### The band gap of crystals that contain potassium and the search for a target value

We want to find which of 9 crystals that contain potassium has a band gap of 2.15 eV, within 0.10 eV. We calculate the band gap for one candidate at a time with PBE+D4 in CP2K. We first relax all structures with PBEsol and then carry out the calculations on them.

Before the search, we collect the known mean atomic mass of every candidate in a table.

| candidate | structure | mean atomic mass (u) |
|---|---|---|
| KLuZnH6 | P3m1 | 31.72 |
| KC | I4_1/acd | 25.55 |
| K2GaAgCl6 | Fm-3m | 46.85 |
| KIO3 | R3m | 42.80 |
| KF | rock salt | 29.05 |
| K2GaAuCl6 | Fm-3m | 55.76 |
| K2Se3 | Cmc2_1 | 63.02 |
| KCaLuH6 | P-6m2 | 28.91 |
| K4Se3S3 | P1 | 48.95 |

For crystals that contain potassium, earlier results link a higher mean atomic mass to a smaller band gap in most cases, and this guides the choice.

We begin the search with K4Se3S3. Its band gap comes out as 0.90 eV. Because the result is too low, we move to a lower mean atomic mass and choose KIO3 (42.80 u). Its result is 2.10 eV. The result falls within the tolerance, so this is the crystal the search is after.